Candidate by candidate, r2SCAN calculations in VASP 6.6.1 test 13 crystals of space group C2/m for a mean nearest-neighbour distance within 0.0300 Å of 2.3249 Å.

Below, each candidate appears with its known mean atomic mass.

```
candidate,mean atomic mass (u)
YInN2,58
Cd8Se5S3,87
Sn6Te5Se,119
Na2TaO3,46
CsRbCu2S4,59
Ge4Sn3Se7,86
Cd2Ag3BiO6,71
Y2Sc3N5,38
V2ZnO6,29
Nb2S5,49
Zn4Te2SeS,78
RhRu2,102
NaLaScNbO6,40
```

Earlier results for crystals of space group C2/m show that those with a higher mean atomic mass mostly have a larger mean nearest-neighbour distance as well. This trend guides the choice of candidates.

We begin with Zn4Te2SeS, which gives 2.6429 Å.

Since the value lies above the target, we choose CsRbCu2S4 for its lower mean atomic mass, 59 u. Its result is 2.5062 Å.

A straight line through the last two results puts the target at a mean atomic mass of about 34 u. Of the remaining candidates, Y2Sc3N5 comes nearest with 38 u, and it gives 2.2619 Å.

That is too low, so we pick a crystal with a higher mean atomic mass: NaLaScNbO6, with 40 u. It gives 2.0884 Å.

NaLaScNbO6 goes the wrong way, which shows that the mean atomic mass alone does not decide the outcome. We carry on. Since the value lies below the target, we choose YInN2 for its higher mean atomic mass, 58 u. Its result is 2.3329 Å.

That matches the target of 2.3249 Å, and the search ends after five runs.